At what biaxial strain in the (10-10) plane is the strain normal to the plane of SiC (P3m1) equal to -0.92 %, within 0.10 %? We answer with PBEsol runs in GPAW. Runs are possible only at -3, -1.5, +1.5 and +3 %.

The first run, at -1.5 %, gives 0.57 %.

So far the result is too high, and a crystal that is stretched in a plane usually gets thinner across it. This points to +3 %, which gives -0.99 %.

Close enough to -0.92 %, within the tolerance. Done.

Exactly -0.92 % would lie at about +2.80 %, by interpolation between the runs.